### Picking one of the crystals that contain oxygen to match a Debye temperature

Target: Debye temperature equal to 171.3 K within 10.0 K, among 12 crystals that contain oxygen. Method SevenNet-0, code SevenNet 0.13.0, one candidate per run. For reference, here is the volume per atom of every candidate, taken from earlier calculations:

\begin{tabular}{lrr}
\hline
candidate & structure & volume per atom (Å³) \\
\hline
KNaGa2O4 & P1 & 11.846 \\
Al2SnO5 & Cmcm & 11.331 \\
LuCuO3 & cubic perovskite & 10.497 \\
Ag3SbO4 & P-43n & 15.884 \\
CeSnO4 & C2/c & 13.378 \\
Sr2ScNbO6 & P4/mmm & 13.780 \\
LaScO3 & P2/m & 14.338 \\
Ti2Pb2SO5 & Amm2 & 15.882 \\
HfNbO4 & I4\_1/amd & 10.807 \\
ReMoO6 & P4mm & 14.181 \\
Rb2PbSeSO6 & R-3m & 19.174 \\
Sn4BiSb3O14 & R-3m & 13.724 \\
\hline
\end{tabular}

The choice is guided by earlier results for crystals that contain oxygen, where a larger volume per atom mostly came with a lower Debye temperature.

The first run, for CeSnO4, gives 422.2 K.

The result is too high. Rb2PbSeSO6, whose volume per atom is 19.174 Å³ and so larger, gives 179.1 K.

That is close enough to 171.3 K to be within the tolerance, so this crystal is the one sought.